Using rVV10 in the unnamed plane-wave code, the formation energy was computed candidate by candidate to find, among 12 crystals that contain molybdenum, one at -0.72 eV/atom within 0.03 eV/atom.

The volume per atom of each candidate, known from earlier calculations, is listed below.

| candidate | structure | volume per atom (Å³) |
|---|---|---|
| NbMoS4 | P-6m2 | 19.289 |
| WMo3S8 | P-6m2 | 18.554 |
| VMo3Te2S6 | Pm | 20.653 |
| Mo4Te5S3 | P3m1 | 23.193 |
| WMo3O12 | Pm | 12.893 |
| WMo3S8 | Imm2 | 18.556 |
| WMoS4 | P-6m2 | 18.570 |
| VMoTe3S | P3m1 | 24.252 |
| TiMo2Sn2S10 | P-3m1 | 20.710 |
| NbMoTe4 | P-6m2 | 27.279 |
| NbMoTe4 | P2_1/m | 27.003 |
| WMoSn2S8 | Pmm2 | 21.697 |

The selection relied on a trend observed earlier for crystals that contain molybdenum: where the volume per atom was larger, the formation energy was mostly higher as well. The first candidate was WMo3S8 (P-6m2), with a calculated formation energy of -0.95 eV/atom. This result was too low, so a crystal with a larger volume per atom was taken next: VMo3Te2S6, with 20.653 Å³, gave -0.71 eV/atom. This crystal was accordingly the one sought, and no further candidates were examined after two runs.